**Searching among crystals of space group R-3m that contain antimony for a crystal with a chosen shear modulus**

The aim is to find which of 10 crystals of space group R-3m that contain antimony has a shear modulus of 124 GPa, within 2 GPa, calculating one candidate at a time with PET-OMAD-S in UPET 0.3.1.

Each candidate's mean nearest-neighbour distance, taken from earlier calculations, appears in the following table.

| candidate | mean nearest-neighbour distance (Å) |
|---|---|
| Mg4AlSb | 2.80 |
| Mg4ZnSb | 2.75 |
| NaSbN2 | 2.25 |
| In2SbP | 2.81 |
| NaAg4Sb2 | 2.86 |
| TlSbTe2 | 3.13 |
| Ag2Sb | 2.87 |
| B6Sb | 1.81 |
| AuSbS2 | 2.68 |
| InSbTe2 | 3.11 |

For crystals of space group R-3m that contain antimony, earlier results indicate that shear modulus mostly falls where mean nearest-neighbour distance is larger. The search uses this to pick candidates.

1. The first candidate is Mg4ZnSb, with a shear modulus of 24 GPa.
2. Too low. Next is B6Sb, whose mean nearest-neighbour distance of 1.81 Å is smaller, with a result of 125 GPa.

Being within the tolerance, this crystal concludes the search.